## Finding the strain along [100] under uniaxial stress that gives Al3As2P (Imm2) a chosen mean nearest-neighbour distance

We want to find the strain along [100] under uniaxial stress at which Al3As2P (Imm2) has a mean nearest-neighbour distance of 2.423 Å, to within 0.001 Å. The calculations are done with PBE in SIESTA. Each run must use one of the settings -1, 0, +1 and +2 %. Other settings are not available.

The starting point is +1 %, with a result of 2.431 Å. Known from physics: stretching a crystal usually moves its atoms apart. With the current value too high, the search moves to 0 % and obtains 2.427 Å. Drawing a straight line through the last two results, we expect the target near -1.0 %. The closest setting we can use is -1 %. It gives 2.423 Å. This lies within the tolerance around the target of 2.423 Å, so the search ends after three runs.